**Determination of the biaxial strain in the (11-20) plane that yields a target strain normal to the plane in HgSiN2 (P3m1)**

For HgSiN2 (P3m1), the biaxial strain in the (11-20) plane is sought that yields a strain normal to the plane of 2.73 %, with a tolerance of 0.20 %. Answers are obtained from MACE-MPA-0 calculations carried out with MACE. The available runs are restricted to settings of -2.4, -1.2, +1.2 and +2.4 %.

At -1.2 %, the first result is 1.31 %.

The current value is too low. As a crystal that is stretched in a plane usually gets thinner across it, the appropriate next setting is -2.4 %, for which the calculation returned 2.84 %. With this result inside the tolerance, the search is complete after two runs in total.